**Finding the biaxial strain in the (001) plane that gives RbAlCuN2 (P-4m2) a target mean nearest-neighbour distance**

Here the goal is a mean nearest-neighbour distance of 2.178 Å for RbAlCuN2 (P-4m2), to within 0.001 Å, by adjusting the biaxial strain in the (001) plane. I did the calculations with PBEsol in the unnamed code. My runs are limited to 0, +0.5, +1 and +1.5 %, with nothing in between.

At 0 % the first calculation gives 2.171 Å. The result so far is too low, and stretching a crystal usually moves its atoms apart. That points to +1 %, and the run there gave 2.179 Å. That meets the target within the tolerance, after two runs.